**Screening crystals that contain lead by degree of spin polarisation near the Fermi level**

Target: a degree of spin polarisation near the Fermi level of 65.34 %, within 3.00 %. The candidates are 9 crystals that contain lead. Their degree of spin polarisation near the Fermi level is calculated one by one with LDA in VASP 6.6.1. Before these calculations, the structures had been relaxed with PBEsol.

The table below gives the known mean atomic mass of each candidate.

| candidate | mean atomic mass (u) |
|---|---|
| Ba2FePbO6 (Fm-3m) | 63.37 |
| Zr2FePbO6 (P4/mmm) | 54.15 |
| Sr2FePbO6 (I4/m) | 53.43 |
| Fe3Co3Pb2C2 (P-4m2) | 78.28 |
| LaTiPb4 (P6/mmm) | 169.26 |
| Ca2FePbO6 (I4/m) | 43.92 |
| Co3NiSiPb (P3m1) | 78.46 |
| Fe3Co3Pb2C2 (Pmmm) | 78.28 |
| VPbO3 (cubic perovskite) | 61.23 |

The candidates are crystals that contain lead. For such crystals that contain lead, earlier results link a higher mean atomic mass with a lower degree of spin polarisation near the Fermi level in most cases. The choice relies on this link.

1. The search starts with Fe3Co3Pb2C2 (Pmmm). The result is 1.32 %.
2. That is too low. The next candidate has a lower mean atomic mass. It is Ca2FePbO6, with a mean atomic mass of 43.92 u. It gives 77.93 %.
3. Drawn straight through the last two results, the line meets the target near 49.57 u in mean atomic mass. Sr2FePbO6 comes nearest of the rest, at 53.43 u. The value is 64.07 %.

The match is found. The search ends here, after three runs.